# Finding the pressure that gives a target volume per atom for AlBiO3 (cubic perovskite)

Question: at what pressure does the volume per atom of AlBiO3 (cubic perovskite) reach 10.406 Å³, within 0.020 Å³? I answered this with r2SCAN+SOC calculations in the unnamed plane-wave code. Only 0, 2.5, 5 and 10 GPa can be run, and nothing in between.

First run, at 0 GPa: 10.637 Å³. The value so far is too high. Since pressure lowers the volume per atom, the next setting to try is 5 GPa, which gives 10.395 Å³.

The target was 10.406 Å³, and this result is within the tolerance, which ends the search. The exact value 10.406 Å³ lies at about 4.77 GPa, by interpolation between runs.